### Selecting, from films that contain antimony, a crystal of given ionisation energy

Among 13 films that contain antimony, one with an ionisation energy of 5.015 eV within 0.050 eV is sought. Candidates are calculated one after the other with PBE using CP2K. Prior to these calculations, the crystal structures were relaxed with r2SCAN.

The band gap of each candidate is known from earlier calculations and is listed in the following table.

```json
[
  {"candidate": "ScNiSb(110)", "crystal structure": "half-Heusler", "film": "4.3 Å", "band gap (eV)": 0.44},
  {"candidate": "AlGa2InSb4(11-20)", "crystal structure": "R3m", "film": "8.8 Å", "band gap (eV)": 0.76},
  {"candidate": "Ga4SbAsP2(11-20)", "crystal structure": "R3m", "film": "6.1 Å", "band gap (eV)": 0.28},
  {"candidate": "AlGa2Sb3(11-20)", "crystal structure": "P3m1", "film": "4.4 Å", "band gap (eV)": 1.15},
  {"candidate": "Al3Ga3Sb2As4(010)", "crystal structure": "Cm", "film": "12.5 Å", "band gap (eV)": 0.61},
  {"candidate": "Al7Sb2As5(110)", "crystal structure": "–", "film": "14 Å, Sb at the surface", "band gap (eV)": 0.39},
  {"candidate": "CaMg2Sb2(10-11)", "crystal structure": "P-3m1", "film": "14.2 Å", "band gap (eV)": 1.06},
  {"candidate": "AlGaIn3Sb5(11-20)", "crystal structure": "R3m", "film": "9.0 Å", "band gap (eV)": 0.79},
  {"candidate": "GaIn2Sb2As(11-20)", "crystal structure": "P3m1", "film": "8.8 Å", "band gap (eV)": 0.76},
  {"candidate": "YPtSb(110)", "crystal structure": "half-Heusler", "film": "4.6 Å", "band gap (eV)": 0.22},
  {"candidate": "GaInSb2(11-20)", "crystal structure": "R3m", "film": "9.1 Å", "band gap (eV)": 0.68},
  {"candidate": "Al3SbAs2(11-20)", "crystal structure": "P3m1", "film": "4.1 Å", "band gap (eV)": 1.86},
  {"candidate": "AlIn2SbAs2(11-20)", "crystal structure": "P3m1", "film": "8.6 Å", "band gap (eV)": 0.99}
]
```

In selecting candidates, use is made of the observation, based on earlier results for films that contain antimony, that a larger band gap is mostly associated with a higher ionisation energy.

The first candidate is AlGaIn3Sb5(11-20), with an ionisation energy of 4.582 eV. This value is too low, so a crystal with a larger band gap is considered next: AlGa2Sb3(11-20), whose band gap is 1.15 eV. It gives 4.981 eV. As this value is within the tolerance of the target, the search is concluded, and this crystal is the one sought.